Using PBEsol in FLEUR, we calculate the band gap of 12 crystals that contain lithium one after the other until one reaches 2.08 eV within 0.20 eV. For every candidate the mean atomic mass is already known. The table gives it.

| candidate | mean atomic mass (u) |
|---|---|
| Li4I3Br (Pm-3m) | 61.05 |
| LiAlO2 (R3m) | 16.48 |
| LiCuO2 (C2/m) | 25.62 |
| LiCdF3 (cubic perovskite) | 35.27 |
| LiZr (P4/nmm) | 49.08 |
| LiVSe2 (R-3m) | 53.96 |
| LiCoTe2 (R-3m) | 80.27 |
| LiAg5Pb2 (Pm) | 120.09 |
| LiInPI (R3m) | 69.91 |
| LiCoO2 (R-3m) | 24.47 |
| LiCdPd2 (Heusler) | 83.05 |
| NaLi3O2 (Pn-3m) | 12.63 |

The choice of the next candidate follows a trend seen in earlier results for crystals that contain lithium: a higher mean atomic mass mostly comes with a smaller band gap.

We take LiCoO2 first and obtain a band gap of 0.99 eV. The value lies below the target. We therefore choose NaLi3O2, with a lower mean atomic mass of 12.63 u, and obtain 3.79 eV. From a linear estimate through the last two points, the target requires a mean atomic mass near 19.86 u. The nearest remaining candidate is LiAlO2, at 16.48 u, which gives 2.04 eV. Here the result agrees with the target of 2.08 eV, which identifies this crystal as the one sought.